The question is at which share of As replaced by Sb the density of Al2Ga4As3P3 (Cm) comes to 4.327 g/cm³, within 0.020 g/cm³. It is settled by MACE-MPA-0 calculations run in MACE 0.3.16. Possible settings: 0, 33.3, 66.7 and 100 % only.

A first calculation at 66.7 % yields 4.272 g/cm³. That is too low, and one run does not show which way to go, so a second run is made at 33.3 %. It gives 4.166 g/cm³. That step went the wrong way. The next run, at 100 % on the other side, gives 4.365 g/cm³. Neither 66.7 % nor 100 % is within the tolerance, although 4.327 g/cm³ falls between their results and no available setting lies between them. Best: 100 %, 4.365 g/cm³. Interpolating linearly gives about 86 %.